Task: among 13 crystals that contain zinc, find one with a volume per atom of 10.539 Å³ to within 0.600 Å³. Candidates are calculated one after another with MACE-MPA-0+D3(BJ) in MACE.

For guidance, the mean atomic mass of each candidate, already known:

| candidate | structure | mean atomic mass (u) |
|---|---|---|
| MgSc4ZnO8 | F-43m | 28.4 |
| MgZnCd2S4 | Cm | 55.3 |
| ZnAl2SiO6 | P-3m1 | 24.3 |
| Zn3Sn5O8 | P4mm | 57.4 |
| ZnF2 | rutile | 34.5 |
| ZnCS3 | R-3c | 34.7 |
| MgZn3S4 | P3m1 | 43.6 |
| Mg2Zn5O7 | R3m | 34.8 |
| Zn2Cd2TeSe2S | P3m1 | 84.1 |
| MgZnCdTe3 | P3m1 | 97.5 |
| ZnS | rock salt | 48.7 |
| ZnO | rock salt | 40.7 |
| La2ZnPbO6 | P4/mmm | 64.6 |

In earlier results for crystals that contain zinc, those with a higher mean atomic mass mostly showed a larger volume per atom. So we lean on the mean atomic mass when choosing.

First candidate: Zn3Sn5O8, with a volume per atom of 16.772 Å³. Since the value exceeds the target, the next candidate is Mg2Zn5O7, whose mean atomic mass is lower at 34.8 u. Its result is 12.092 Å³. Going by a linear estimate, the target sits at a mean atomic mass of about 27.3 u. We ran MgSc4ZnO8 (28.4 u), the closest left, and got 11.995 Å³. Too high, so we chose ZnAl2SiO6, with a lower mean atomic mass of 24.3 u. It gives 10.162 Å³. So this crystal is the one the search was after. Done after four runs.